The aim of this numerical experiment is to find, among 16 crystals that contain tungsten, one whose formation energy is -0.5515 eV/atom within 0.0700 eV/atom. The formation energy is calculated with PBEsol in VASP 6.6.1, one candidate at a time.

For every candidate the mean atomic mass is known in advance, and it is given in the table below.

```
candidate      structure  mean atomic mass (u)
WMo3Si8             Immm                    58
Li2WGeSe6             R3                    74
Ta2NbWMo2C3N3         Cm                    76
W2MoSe9             Cmmm                    98
WP              wurtzite                   107
NbW2               P-3m1                   154
ScTi6W             P-6m2                    64
Zr2NbWC4            C2/m                    63
VWN2               P-3m1                    66
W2Si3Ge             P2/m                    87
Co2WGeO7              Cm                    44
Zr4HfWN6              Pm                    68
CrW2CO2             Amm2                    77
Nb3WO8              Immm                    49
WGe3O8              Immm                    44
TaWMo3As5           P3m1                   103
```

Since earlier results for crystals that contain tungsten show a higher formation energy mostly accompanying a higher mean atomic mass, this relation serves as a guide in the search.

As the first candidate we take W2Si3Ge. Its formation energy comes out at -0.3273 eV/atom. Since the result lies above the target, we turn to a crystal with a lower mean atomic mass, namely CrW2CO2 at 77 u. It gives -0.6095 eV/atom. With this value inside the tolerance, the crystal sought has been found, and the search ends after two runs.